This search goes through 15 crystals that contain silicon to find one with a band gap of 1.986 eV, within 0.200 eV. The band gap is calculated for one candidate at a time, using revTPSS in VASP. We relaxed the structures with PBEsol first and then ran the calculations on them. The table below gives the mean atomic mass of each candidate, which is known beforehand.

```
candidate   structure  mean atomic mass (u)
SiO2             P2_1                  20.0
NbSiC2         P6_3mc                  36.3
LaSiB12        P4/mmm                  21.2
SiSn2CO8         Cmmm                  33.8
ZrSi2SnO8        Immm                  32.8
SiSn         wurtzite                  73.4
SiSn            P-3m1                  73.4
Si3SnO8          P3m1                  27.6
SiO2            P2_13                  20.0
ZrHfTi2Si4         Pm                  59.7
Si7Ge             R3m                  33.7
SiGeO4         C222_1                  27.5
SiGe2Sn3         Imm2                  88.2
SiGe2SnO8          Pm                  35.0
Si4GeC5          P3m1                  24.5
```

In earlier results for crystals that contain silicon, the crystals with a smaller band gap were mostly the ones with a higher mean atomic mass, so we use the mean atomic mass to guide the search.

The first candidate, SiSn (wurtzite), gives 0.226 eV. That is too low, so we pick a crystal with a lower mean atomic mass next: NbSiC2, whose mean atomic mass is 36.3 u. It gives 0.000 eV. The result for NbSiC2 moved away from the target, against the rule of thumb, so the mean atomic mass is not all that counts here. We carry on with the search. Since that falls short, we go for a lower mean atomic mass. SiO2 (P2_1), with a mean atomic mass of 20.0 u, gives 5.956 eV. A linear estimate from the last two results points to a mean atomic mass of roughly 30.9 u. The closest remaining candidate is ZrSi2SnO8, at 32.8 u, which gives 2.609 eV. Drawing a straight line through the last two points, the target should be near a mean atomic mass of 35.2 u. We take SiGe2SnO8 (35.0 u), the nearest one left, and get 1.928 eV. This crystal meets the target of 1.986 eV within the tolerance, and the search ends.